The search seeks, among 11 point defects in crystals that contain caesium, one with a substitution energy of 4.8 eV to within 0.2 eV, calculating each candidate in turn with r2SCAN in the unnamed plane-wave code. Earlier calculations provide the change in volume per atom for every candidate, as shown below.

| candidate | crystal structure | defect | change in volume (%) |
|---|---|---|---|
| Cs2LiYCl6 | Fm-3m | Tl-doped, cell of 40 atoms | -0.8 |
| Cs2PdC2 | P-3m1 | Ga-doped, cell of 30 atoms | 4.3 |
| Cs2SiF6 | Fm-3m | Ge-doped, cell of 36 atoms | 0.8 |
| Cs3RbF4 | Pm-3m | Ba-doped, cell of 32 atoms | 3.6 |
| CsPH2O4 | P2_1/m | Ge-doped, cell of 32 atoms | 6.5 |
| Cs3Sb2Br9 | P-3m1 | Pb-doped, cell of 28 atoms | 0.1 |
| Cs4AgAu3O4 | Fmm2 | Co-doped, cell of 36 atoms | -0.6 |
| CsFeS2 | Immm | P-doped, cell of 32 atoms | -0.1 |
| Cs2PtI6 | Fm-3m | Al-doped, cell of 36 atoms | -0.6 |
| CsCaH3 | R-3m | Lu-doped, −1% biaxial strain in the (111) plane, cell of 35 atoms | -0.8 |
| Cs2AlAgCl6 | Fm-3m | Ge-doped, cell of 40 atoms | 1.1 |

For point defects in crystals that contain caesium, earlier results indicate that the substitution energy mostly rises with the change in volume per atom: a larger change in volume per atom usually means a higher substitution energy. This informs the selection.

Al-doped Cs2PtI6 is taken first and gives -1.3 eV.

Since the value is too low, Ga-doped Cs2PdC2 follows, with its larger change in volume per atom of 4.3 %. The result is 2.8 eV.

To raise the result, Ge-doped CsPH2O4, with a larger change in volume per atom of 6.5 %, is calculated next: 4.8 eV.

The search ends here, as this crystal fulfils the requirement.